We ask at which biaxial strain in the (11-20) plane the density of LiNbO3 (R3c) reaches 4.79 g/cm³, within 0.01 g/cm³, and answer this with N12 calculations in VASP 6.6.1. Runs are available at -1, -0.5, 0, +0.5 and +1 % and at no other settings.

The first run, at +1 %, gives 4.66 g/cm³.

The value so far is too low. Since stretching a crystal usually lowers its density, the next run moved to +0.5 %, which gave 4.69 g/cm³.

Following a straight line through the two most recent runs, we expect the target around -1.17 %. At -1 %, the nearest available setting, we obtain 4.79 g/cm³.

This meets the target of 4.79 g/cm³ within the tolerance, which concludes the search.